## Screening crystals of two elements for a chosen minimum direct gap

We now ask which of 13 crystals of two elements has a minimum direct gap of 1.4 eV, within 0.2 eV, calculating the minimum direct gap for one candidate at a time with MS2 in VASP. Before these calculations were made, the crystal structures had been relaxed with a different method, r2SCAN.

We already know the mean atomic mass of all the candidates, and it is given in the following table.

| candidate | structure | mean atomic mass (u) |
|---|---|---|
| AlN | P6_3/mmc | 20 |
| CdSe | wurtzite | 96 |
| In2O3 | R-3c | 56 |
| Si2Ge | P3m1 | 43 |
| ZrO2 | Pnma | 41 |
| MgO | wurtzite | 20 |
| NiF2 | rutile | 32 |
| Sr2Ge | Pnma | 83 |
| Si7Ge | R3m | 34 |
| RbCl | rock salt | 60 |
| Na2Se | antifluorite | 42 |
| CoAs3 | Im-3 | 71 |
| SiO2 | P3_221 | 20 |

For crystals of two elements, earlier results suggest that the mean atomic mass and the minimum direct gap tend to move in opposite directions: a higher mean atomic mass mostly comes with a smaller minimum direct gap. This helps us choose among the candidates.

1. Beginning with MgO, we find a minimum direct gap of 3.8 eV.
2. Since the result is too high, In2O3 comes next. Its mean atomic mass of 56 u is higher. The calculation gives 1.4 eV.

With this result inside the tolerance, we have found the crystal we were looking for.